The question is this. At what biaxial strain in the (0001) plane does the mean nearest-neighbour distance of SiC (P6_3mc) reach 1.8733 Å, within 0.0020 Å? We answer it with LDA calculations in Quantum ESPRESSO. Only a fixed set of settings is allowed: -3.6, -2.4, -1.2 and 0 %.

The first run is at −3.6 %. It gives 1.8242 Å. So far the value is too low. Since stretching a crystal usually moves its atoms apart, the search moves to −1.2 %. The result is 1.8558 Å. A linear estimate from the last two points puts the target near +0.1 %. We run at 0 %, the closest setting on offer, and get 1.8724 Å. Done. At 0 % we get 1.8724 Å, which meets the target of 1.8733 Å.